**Finding the biaxial strain in the (001) plane that gives Al4GaSbP4 (Cm) a chosen density**

The question was at which biaxial strain in the (001) plane the density of Al4GaSbP4 (Cm) reached 3.39 g/cm³, within 0.01 g/cm³. We answered it with PET-OMAD-S calculations in UPET. We could run the calculations at -4.5, -3, -1.5 and 0 % and at no other settings.

At −1.5 %, the first run gave 3.27 g/cm³. Stretching a crystal usually lowers its density. The value so far was too low, so this fixed the side to search. We ran −3 % and obtained 3.33 g/cm³. We drew a straight line through the last two results. It hit the target near −4.5 %. We ran the closest setting, −4.5 %, and got 3.38 g/cm³. The target was 3.39 g/cm³, and this result fell within the tolerance. The search ended.

Here is the full record of runs, from first to last.

| strain (%) | density (g/cm³) |
|---|---|
| −1.5 | 3.27 |
| −3 | 3.33 |
| −4.5 | 3.38 |